## Picking a crystal by its ionisation energy from films that contain phosphorus

Among 8 films that contain phosphorus, which reaches an ionisation energy of 5.553 eV to within 0.020 eV? CP2K 2026.2 calculations with rev-vdW-DF2, one candidate at a time, will tell. Geometries come from an earlier relaxation with PBE.

The candidates and their band gaps, as obtained in earlier calculations:

```
candidate          crystal structure    film  band gap (eV)
InBP2(11-20)                     R3m   3.7 Å           1.22
RuP4(001)                        P-1  11.7 Å           0.23
Al2InP3(100)                  Cmc2_1   6.0 Å           1.34
Ga4InAs2P3(11-20)                R3m   4.0 Å           1.72
SrIn2P2(11-20)              P6_3/mmc   8.3 Å           0.35
GaP(10-10)                  wurtzite  13.5 Å           1.32
In5As3P2(11-20)                  R3m   8.6 Å           0.88
AlIn2AsP2(010)                  Imm2  12.4 Å           1.12
```

Among films that contain phosphorus, a larger band gap has mostly gone with a higher ionisation energy in earlier results, and the search uses this.

First run: In5As3P2(11-20), giving 5.163 eV. The value falls short of the target, so the next candidate has a larger band gap. InBP2(11-20), at 1.22 eV, gives 5.567 eV. It meets the target 5.553 eV, and the search ends with this crystal.